### Finding a crystal with a given minimum direct gap among crystals of space group Immm

Which of 10 crystals of space group Immm has a minimum direct gap of 0.61 eV, within 0.06 eV? We answer this one candidate at a time. Each calculation uses PBEsol in VASP 6.6.1. The table gives the formation energy for each candidate. These values come from earlier calculations.

```
candidate  formation energy (eV/atom)
Pb5Se4S                       -0.5389
NaLiCu2O2                     -1.0676
Zr2SN2                        -1.7776
CuBiO2                        -0.9098
Mg5Zn2Se7                     -1.0073
Mg5Zn2O7                      -2.4172
K2ZnO2                        -1.2012
Mg5Zn2S7                      -1.2115
Na3Ag2Cl5                     -1.2686
Sc4Al3N7                      -1.7123
```

Earlier results for crystals of space group Immm show a pattern. Those with a higher formation energy mostly have a smaller minimum direct gap. This guides the choice. The first candidate is NaLiCu2O2. Its minimum direct gap comes out as 1.56 eV. The result lies above the target. So we move to a higher formation energy. Pb5Se4S, with -0.5389 eV/atom, gives 0.17 eV. A straight line through the last two results puts the target at a formation energy of about -0.7063 eV/atom. Among those left, CuBiO2 comes nearest, at -0.9098 eV/atom. It gives 0.65 eV. That is the crystal we wanted. The search took three runs.